Among 11 crystals of space group P3m1 that contain phosphorus, we look for one that reaches a maximum zone-centre phonon frequency without LO shift of 290.9 cm⁻¹, within 20.0 cm⁻¹, calculating each candidate with PET-OMAD-S in UPET 0.3.1.

We know the volume per atom of each candidate from earlier calculations, and the table shows these values.

| candidate | volume per atom (Å³) |
|---|---|
| Ga2In4As3P3 | 25.00 |
| In6AsPN4 | 18.78 |
| In3Sb2P | 31.36 |
| InBP2 | 17.60 |
| Al6AsPN4 | 13.38 |
| Ga6AsPN4 | 14.25 |
| AlGa3P4 | 20.21 |
| AlGaIn4P6 | 23.67 |
| Al2Ga4Sb3P3 | 24.29 |
| InBPN | 13.75 |
| Al3AsPN | 17.52 |

To choose among the candidates, the search uses what earlier results show for crystals of space group P3m1 that contain phosphorus, namely that a larger volume per atom mostly comes with a lower maximum zone-centre phonon frequency without LO shift.

A first calculation for Ga2In4As3P3 yields 349.9 cm⁻¹. Too high, so we pick a crystal with a larger volume per atom, namely In3Sb2P at 31.36 Å³. It yields 291.3 cm⁻¹. The crystal thus fulfils the condition, and the search ends after two runs.